Biaxial strain in the (0001) plane required for a target volume per atom in TaWMo2Se8 (P-6m2)

The question is which biaxial strain in the (0001) plane brings the volume per atom of TaWMo2Se8 (P-6m2) to 20.8 Å³, with a tolerance of 0.1 Å³. It is answered with r2SCAN+rVV10 calculations in VASP 6.6.1. Only the following settings can be computed: -3, -1.5, 0, +1.5 and +3 %.

The search begins at 0 %, which gives 21.1 Å³. The last result is too high. Given that stretching a crystal usually gives it more volume, the search moves to −3 %. This setting yields 20.1 Å³.

From a straight line through the two latest points, the target lies at about −0.9 %. At −1.5 %, the nearest setting, the result is 20.6 Å³. The results for −1.5 % and 0 % enclose 20.8 Å³, yet both fall outside the tolerance, and these two settings are neighbours. The best available result is therefore 20.6 Å³, from −1.5 %. On a straight line between the two, the target is reached at about −0.9 %.